Among 12 films that contain zinc, we seek a work function of 4.56 eV, within 0.05 eV. Each trial is one PBEsol calculation in GPAW. From earlier calculations, the candidates have the following values of mean nearest-neighbour distance.

```
candidate	crystal structure	film	mean nearest-neighbour distance (Å)
Ba3Zn6Bi2As4(101)	–	12 Å, Bi at the surface	2.695
Zn3CdPt2(001)	–	7 Å, Cd at the surface	2.528
ZnAl2AgPd2(110)	–	8 Å, Ag at the surface	2.512
ZnGeAsP(11-20)	R3m	5.9 Å	2.320
ZnSnTeC(11-20)	R3m	5.6 Å	2.116
ZnCu5(10-10)	P-3m1	8.8 Å	2.475
ZnAl2(001)	Immm	8.5 Å	2.723
ZnO(110)	rock salt	9.1 Å	2.042
Zn2C(001)	P4_2/mnm	6.6 Å	1.942
ScZnAg2(110)	–	10 Å, Zn at the surface	2.765
ZnNiAs2Te2(100)	Pmn2_1	6.5 Å	2.416
ZnGa3Au4(001)	–	13 Å, Zn at the surface	2.580
```

Guide: in earlier results for films that contain zinc, the work function is mostly smaller where the mean nearest-neighbour distance is larger. Calculating ScZnAg2(110) first yields a work function of 4.18 eV. Too low, so the next pick has a smaller mean nearest-neighbour distance: ZnGa3Au4(001), 2.580 Å, giving 4.31 eV. A straight line through the last two results puts the target at a mean nearest-neighbour distance of about 2.224 Å. Of the crystals left, ZnGeAsP(11-20) comes nearest (2.320 Å), and it gives 5.25 eV. By a straight line through the last two points, the target needs a mean nearest-neighbour distance near 2.511 Å. ZnAl2AgPd2(110), with 2.512 Å, is closest among the rest and yields 4.43 eV. A linear estimate places the target at about 2.482 Å in mean nearest-neighbour distance. Of the remaining crystals, ZnCu5(10-10) (2.475 Å) is nearest. Result: 4.54 eV. The search ends here: this crystal is the one sought, after five runs.